The question is at which strain along [001] under uniaxial stress the minimum optical phonon frequency of Ag3Pd (I4/mmm) reaches 115.7 cm⁻¹, within 0.4 cm⁻¹. Calculations with PBE in the unnamed code answer it. Calculations can be performed at -1.5, 0, +1.5 and +3 % and at no other setting.

The search starts at 0 %. The result is 113.5 cm⁻¹. The value is too low. A single run cannot show the direction. So a second run is made at −1.5 %, giving 115.8 cm⁻¹. The tolerance is met. The search concludes with two runs in total.